Here we search among 12 crystals that contain barium for one with a formation energy of -0.983 eV/atom, within 0.090 eV/atom. Each candidate is calculated in turn with MACE-MPA-0 in MACE 0.3.16.

The table below gives the volume per atom for each candidate, as obtained in earlier calculations.

```json
[
  {"candidate": "BaSrSnPbO6 (F-43m)", "volume per atom (Å³)": 15.2},
  {"candidate": "BaCaRu2O6 (Fm-3m)", "volume per atom (Å³)": 12.8},
  {"candidate": "Ba2SrTi4PbO12 (Cm)", "volume per atom (Å³)": 13.1},
  {"candidate": "Ba2LaTi3O8 (P4/mmm)", "volume per atom (Å³)": 13.7},
  {"candidate": "Ba2NiI2Cl4 (I4/mmm)", "volume per atom (Å³)": 35.3},
  {"candidate": "Ba3Ti4PbO12 (I4mm)", "volume per atom (Å³)": 13.5},
  {"candidate": "Ba2MgAs2 (Cmc2_1)", "volume per atom (Å³)": 33.3},
  {"candidate": "BaMgGa (P4/nmm)", "volume per atom (Å³)": 31.7},
  {"candidate": "Ba2Ca2CdPd3O8 (P4/mmm)", "volume per atom (Å³)": 16.2},
  {"candidate": "Ba2TiPbO6 (P4/mmm)", "volume per atom (Å³)": 14.8},
  {"candidate": "BaNbAl2O6 (I-42m)", "volume per atom (Å³)": 11.1},
  {"candidate": "Ba3Zr2TiO9 (P4/mmm)", "volume per atom (Å³)": 14.7}
]
```

To choose the next candidate, we rely on a trend seen in earlier results for crystals that contain barium: a larger volume per atom mostly comes with a higher formation energy.

For the first candidate, Ba3Ti4PbO12, the calculation gives -3.042 eV/atom.

The value is too low. Ba2MgAs2 has a larger volume per atom, namely 33.3 Å³, so it comes next, giving -1.025 eV/atom.

With this result inside the tolerance, the search has found its crystal after two runs.